**Which strain along [0001] under uniaxial stress brings the band gap of ScInCu2O4 (P-31m) to a set value?**

Which strain along [0001] under uniaxial stress gives ScInCu2O4 (P-31m) a band gap of 1.00 eV, to within 0.01 eV? Runs with PBE in CP2K 2026.2 settle the question. You can run the calculation only at -1.5, 0, +1.5 and +3 %.

At -1.5 %, the first calculation yields 1.09 eV. The first value is too high, and the setting behind it already lies at the edge of the range. The remaining candidates all lie on one side, and 0 % comes next. It yields 1.01 eV. That meets the target within the tolerance. The search ends here, after two runs.